Among 8 crystals that contain silver, we searched for one with a bulk modulus of 89.40 GPa to within 3.00 GPa. Each candidate was calculated in turn with SevenNet-0 as implemented in SevenNet. Earlier calculations provide the formation energy for every candidate. These values are given in the following table.

\begin{tabular}{lrr}
\hline
candidate & structure & formation energy (eV/atom) \\
\hline
YAgTeO & R3m & -1.4535 \\
Ag4B3C & P-6m2 & 0.3937 \\
NiCu2Ag & P4mm & 0.1027 \\
InAgAu2 & I-4m2 & -0.1375 \\
Ni2CuAg3Sn2 & P-4m2 & 0.0129 \\
NiCu2Ag & P2 & 0.1577 \\
Al4NiAg3 & R-3m & -0.1194 \\
Na3Ag2F5 & Immm & -2.0021 \\
\hline
\end{tabular}

Earlier results for crystals that contain silver show that those with a higher formation energy mostly have a higher bulk modulus. This trend guides the choice of candidates. The first candidate was Al4NiAg3, with a bulk modulus of 115.70 GPa. Since the value was above the target, we chose a crystal with a lower formation energy. The choice was InAgAu2, at -0.1375 eV/atom, which gave 101.56 GPa. The last result exceeded the target. We therefore moved to a lower formation energy and calculated YAgTeO (-1.4535 eV/atom), obtaining 43.52 GPa. After three runs, no candidate met the search criterion. The values obtained, together with the selection rule, place the formation energy of the sought crystal between -1.4535 eV/atom and -0.1375 eV/atom. No remaining untested crystal has a formation energy in that range. The nearest value, 101.56 GPa, was obtained for InAgAu2.